The aim is to find the strain along [100] under uniaxial stress at which Sr2TiSnO6 (I4/m) has a maximum zone-centre phonon frequency without LO shift of 787.9 cm⁻¹, to within 0.5 cm⁻¹. Runs are made with PBEsol in the unnamed code. The available settings are -1.6, -0.8, 0, +0.8 and +1.6 %. Runs at other values are not possible.

Starting at 0 %, the value comes out as 785.2 cm⁻¹.

That is lower than wanted, but from one run the direction is unclear. A run at -0.8 % gives 787.9 cm⁻¹. Since this lies within the tolerance, the setting is accepted and the search ends.